The question is at which strain along [001] under uniaxial stress the uniaxial stress of Ge3SnO8 (C2/m) reaches -0.901 GPa, within 0.200 GPa. Calculations with PET-OMat-S+D3(BJ) in UPET answer it. No runs can be made at settings other than -1, -0.5, +0.5 and +1 %.

A first run at +0.5 % gives 0.981 GPa. The last result was too high. It follows from physics that more stretching needs more tensile stress. The search accordingly proceeds to -0.5 %. The run gives -0.843 GPa. The target of -0.901 GPa is met within the tolerance. The search stops here.